Search for a target density among crystals of space group I4/mmm that contain silicon

Calculations with PBE in VASP 6.6.1 were used to find which of 14 crystals of space group I4/mmm that contain silicon has a density of 5.872 g/cm³, within 0.200 g/cm³. We calculated one candidate at a time.

The candidates and their known mean atomic mass are listed below.

```
candidate	mean atomic mass (u)
Nb2Si2C3	40
CrSi2	36
Al2Si	27
PrRu2Si2	80
NiRu2Si6	48
CaGa2Si2	47
CoPt2Si6	69
WSi2	80
ZrCo2Si2	53
NbSi2	50
CaAu2Si2	98
CaPd2Si2	62
Co4RuSi10	41
ScCo2Si2	44
```

For crystals of space group I4/mmm that contain silicon, earlier results indicate that the density is mostly higher where the mean atomic mass is higher. The choice of candidates follows this trend.

For the first candidate, CrSi2, the density came out as 5.029 g/cm³. With the result below the target, we turned to ScCo2Si2, whose mean atomic mass of 44 u is higher. It yielded 5.322 g/cm³. Drawing a straight line through the last two results gives a mean atomic mass of about 59 u for the target. We chose CaPd2Si2, at 62 u, and obtained 5.798 g/cm³. It is therefore the crystal that was looked for. The search required three runs.